We search 12 crystals of three elements for a refractive index of 1.40, allowing 0.03. One candidate at a time is calculated with r2SCAN in the unnamed code. Earlier calculations give the band gap of each candidate:

| candidate | band gap (eV) |
|---|---|
| AlGa5N6 (R3) | 2.7 |
| BaSr3O4 (Pm-3m) | 2.9 |
| ZrIn2F6 (C2/m) | 2.9 |
| BaSnO3 (cubic perovskite) | 1.6 |
| Al4AsP3 (Cm) | 1.8 |
| NbSbO4 (P2_1/c) | 2.6 |
| Ga2TeS2 (I4_1md) | 2.5 |
| Mg4ClF7 (Pm) | 5.1 |
| Hf3TiO8 (P-43m) | 3.9 |
| Sn2SeS3 (C2) | 2.1 |
| Si3Ge3N8 (Pm) | 3.9 |
| SrTiO3 (I4/mcm) | 2.3 |

For crystals of three elements, earlier results link band gap and refractive index: where the band gap is larger, the refractive index is mostly lower. This trend guides the choice. We start with SrTiO3 and obtain 2.38. This is too high, so the next candidate has a larger band gap: Mg4ClF7, at 5.1 eV. It gives 1.41. This is the crystal sought. It was found after two runs.